BiSb3Te5S (Cm): finding the share of Te replaced by Se that gives the wanted mean nearest-neighbour distance

I looked for the share of Te replaced by Se that gives BiSb3Te5S (Cm) a mean nearest-neighbour distance of 2.751 Å, allowing 0.008 Å either way. The calculations use PBE+D3(BJ) in the unnamed code. The available runs cover 0, 40, 60, 80 and 100 % and nothing in between.

I start at 60 % and get 2.714 Å. That is too low, and one run does not tell me which way to go, so I try 100 % next. It gives 2.658 Å. Drawing a straight line through the last two results puts the target at about 34 %. At 40 %, the nearest setting I can use, the result is 2.746 Å. This result meets the target within the tolerance, and three runs were enough.